The question was at which share of Te replaced by Se the mean nearest-neighbour distance of Te (P3_121) comes to 2.65 Å, within 0.03 Å. We answered it with PBE calculations in VASP. The accessible settings are restricted to 0, 22.2, 55.6, 88.9 and 100 %.

The initial run at 22.2 % resulted in 2.74 Å.

The result exceeded the target. A second run at 0 % was needed to see which way to move, and it gave 2.89 Å.

The last run moved away from the target, so we went to the opposite side, at 55.6 %. This gave 2.59 Å.

The search ends without a suitable setting. The neighbouring settings 22.2 % and 55.6 % bracket the target of 2.65 Å. Both results lie outside the tolerance. The nearer result is 2.59 Å, obtained at 55.6 %. Linear interpolation places the target at about 42 %.

A complete record of the runs, in the order in which they were made, is given in the table below.

| share replaced (%) | mean nearest-neighbour distance (Å) |
|---|---|
| 22.2 | 2.74 |
| 0 | 2.89 |
| 55.6 | 2.59 |